The aim is a lattice parameter a of 6.44 Å (tolerance 0.02 Å) for TaCuAg2Te4 (P-42m), to be reached by adjusting the pressure. All runs are carried out with VASP at the HSE06 level. The available settings are restricted to 0, 1.5, 3 and 6 GPa.

The search is begun at 6 GPa, where 6.04 Å is found. Because pressure usually shortens the lattice parameters, a value that is too low indicates on which side the search should continue. Accordingly, 3 GPa is tried next, and 6.20 Å is obtained. A straight line through the last two runs reaches the target at about -1.5 GPa. The nearest available setting, 0 GPa, gives 6.45 Å. The target of 6.44 Å is thus reached within the tolerance, and the search ends here.